We want the thickness of a film with (001) faces that brings the mean nearest-neighbour distance of WSi2 (I4/mmm) to 2.5361 Å, to within 0.0030 Å. Calculations with LDA in VASP are used to find it. Calculations are available only at the following settings: 3.9, 7.8, 11.7 and 15.6 Å.

At 3.9 Å, the first calculation gives 2.5026 Å.

With the first result too low and the first setting already at the edge of the range, there is only one direction left to search. Running 7.8 Å next gives 2.5356 Å. That is close enough to 2.5361 Å to fall within the tolerance, and the search stops after two runs.